Calculations with PBEsol, performed in VASP for one candidate at a time, are used to find which of 10 crystals of space group P2_1 that contain oxygen has an electronic permittivity of 7.25 to within 0.30.

The table below lists the minimum direct gap of the candidates, taken from earlier calculations.

```
candidate  minimum direct gap (eV)
NbInS2O2                       1.8
HfNbNO3                        2.6
SiCO4                          6.3
YTaO4                          3.3
AlNO4                          5.6
ScTaO4                         3.2
CsPH2O4                        5.4
TiNbNO3                        2.2
ZrNbNO3                        2.6
YNbO4                          2.9
```

Among crystals of space group P2_1 that contain oxygen, a larger minimum direct gap has in earlier results mostly gone with a lower electronic permittivity, and the selection is guided accordingly.

The first candidate is SiCO4, with a calculated electronic permittivity of 2.89. The value is below the target. A smaller minimum direct gap is therefore sought, and YTaO4 (3.3 eV) is calculated next, giving 5.32. Since the result is too low, the search moves to a smaller minimum direct gap. The candidate NbInS2O2, whose minimum direct gap is 1.8 eV, gives 9.28. Since the result is too high, the search moves to a larger minimum direct gap. The candidate ScTaO4, whose minimum direct gap is 3.2 eV, gives 5.62. As the result falls short of the target, the next candidate should have a smaller minimum direct gap. HfNbNO3, at 2.6 eV, is chosen and yields 7.14. The search among the crystals is therefore complete, with this crystal meeting the target of 7.25.